We searched for the biaxial strain in the (111) plane that brought the strain normal to the plane of GaCo (CsCl type) to 1.1 %, within 0.1 %, using r2SCAN calculations in VASP. The available settings were -1.5, -0.75, +0.75 and +1.5 %, and no runs were made at other values.

We started at +0.75 %, which gave −0.5 %. The next setting followed from physics: a crystal that is stretched in a plane usually gets thinner across it. As the value was too low, we ran −0.75 %, which gave 0.5 %. From the last two runs, a linear estimate placed the target near −1.65 %. We used the closest available setting, −1.5 %, and obtained 1.1 %. The value fell within the tolerance around the target of 1.1 %, which ended the search.